Among 12 crystals of space group C222, the task is to find a crystal whose minimum direct gap is 1.800 eV to within 0.100 eV. The minimum direct gap is calculated with r2SCAN, in VASP, candidate by candidate.

The table sets out the volume per atom of every candidate, as known from earlier calculations.

| candidate | volume per atom (Å³) |
|---|---|
| Zr3HfO8 | 14.2 |
| ZrHfSi2O8 | 11.3 |
| Zn6Te4SeS | 25.9 |
| Zr3HfS8 | 23.9 |
| ZrHf2TiO8 | 13.4 |
| Cd6Te4SeS | 32.4 |
| Zr3HfSe8 | 26.9 |
| Ge2SnO6 | 18.4 |
| ZrTi3O8 | 12.2 |
| Al2GaN3 | 10.7 |
| Y2Sc5AlN8 | 12.0 |
| ZnCd3PbTe4Se | 34.7 |

Earlier results for crystals of space group C222 show that those with a larger volume per atom mostly have a smaller minimum direct gap, which guides the choice.

First comes ZrHf2TiO8. Its minimum direct gap is 3.464 eV. Above target. Next is Zr3HfS8, whose volume per atom is larger, at 23.9 Å³. It returns 0.705 eV. Drawing a straight line through the last two points gives a volume per atom of roughly 19.7 Å³. Nearest among the rest is Ge2SnO6 (18.4 Å³), yielding 3.233 eV. Search closed without a match. On the results so far and the rule guiding the search, the wanted crystal should have a volume per atom between 18.4 Å³ and 23.9 Å³, but none of the untried candidates falls within that range. The nearest result was that of Zr3HfS8, at 0.705 eV.